This search looked for a crystal among 12 films that contain oxygen with an electron affinity of 6.524 eV, within 0.200 eV. The electron affinity was computed one candidate at a time, with r2SCAN in VASP 6.6.1.

For each candidate, the band gap was known from earlier calculations. The values were as follows.

```
candidate	crystal structure	film	band gap (eV)
NbNiO4(001)	P2/c	9.9 Å	0.534
SnO2(100)	rutile	12.1 Å	2.079
TaAlO4(100)	C2/m	5.8 Å	4.834
AlGaO3(010)	Cc	8.4 Å	3.698
TiSiO4(010)	Cmmm	15.7 Å	1.261
YAuO2(10-10)	P6_3/mmc	9.2 Å	2.898
Li2TiO3(010)	C2/c	4.3 Å	2.631
NaNO2(110)	Imm2	14.8 Å	2.771
MgO(001)	rock salt	6.3 Å	4.152
Sc2HfGeO7(010)	Cm	8.8 Å	4.453
ZnO(10-10)	wurtzite	5.6 Å	1.663
AgReO4(001)	I4_1/a	8.7 Å	2.211
```

Among films that contain oxygen, a larger band gap had mostly come with a smaller electron affinity in earlier results, so this trend was followed when picking candidates.

For the first candidate, AlGaO3(010), the electron affinity was 3.703 eV. The value was too low. The next candidate therefore had a smaller band gap: ZnO(10-10), with 1.663 eV, which gave 4.288 eV. This was too low, so a crystal with a smaller band gap was chosen next: NbNiO4(001), whose band gap was 0.534 eV. It gave 7.079 eV. From a straight line through the last two results, the target corresponded to a band gap of about 0.759 eV. Among the candidates left, TiSiO4(010) was nearest at 1.261 eV. Its result was 6.548 eV. This identified the crystal that had been sought, so no more candidates were checked.